Of 8 crystals of space group P-3m1, which reaches a bulk modulus of 78 GPa, within 7 GPa? Calculations with MACE-MPA-0 in MACE answer this, one candidate at a time.

Values of the mean nearest-neighbour distance, taken from earlier calculations, are listed for all candidates.

```
candidate   mean nearest-neighbour distance (Å)
HfNbC2                                     2.32
HfWN2                                      2.23
Hf3Nb2MoN6                                 2.23
Y3C2I                                      2.63
GaInCu2O4                                  1.93
HfTiTaN3                                   2.18
ZrHfTaO6                                   2.17
VMoTe2                                     2.74
```

Among crystals of space group P-3m1, those with a larger mean nearest-neighbour distance have mostly had a lower bulk modulus in earlier results, and the search uses this.

The search starts with HfWN2, which gives 253 GPa.

This is too high, so the next candidate has a larger mean nearest-neighbour distance: VMoTe2, with 2.74 Å. It gives 80 GPa.

This is within the tolerance, and the search stops at this crystal after two runs.